The width of the top valence band of CdTe (zinc blende) depends on the isotropic strain. We look for the setting that gives 2.43 eV, within 0.02 eV. Each run uses r2SCAN in the unnamed code. We can run the calculation only at -3, -2.5, -2, -1.5, -1, -0.5 and 0 %.

We start at 0 %. The result is 2.09 eV.

With the first run placed at the extreme end of the range and its result too low, the search could only move in one direction. -1 % was therefore tried next, giving 2.21 eV.

Fit a straight line to the last two points. It predicts the target at about -2.83 %. At -3 %, the nearest setting, we obtain 2.49 eV.

The last two runs give a linear estimate of about -2.57 %. We choose -2.5 %, the closest setting, and find 2.42 eV.

The result is within the tolerance, so no further run is needed.